# Target band gap of LiGaSeS (P3m1): search over share of Li replaced by Na

The share of Li replaced by Na at which the band gap of LiGaSeS (P3m1) comes to 1.238 eV, within 0.008 eV, is sought. Calculations were performed with r2SCAN+D4 in VASP. The structures used here were obtained beforehand by relaxation with PBE. No settings other than 0, 33.3, 66.7 and 100 % were considered in the calculations.

First, a run at 100 % is performed, giving 1.364 eV. A value that was too high was obtained in the first run, which used one of the two extreme settings. The remaining candidates all lay on one side, and 66.7 % was taken next. The result was 1.310 eV. A straight line through the last two runs reaches the target at about 22 %. The nearest available setting is 33.3 %, which gives 1.238 eV. This value lies within the tolerance, so the search was concluded after three runs.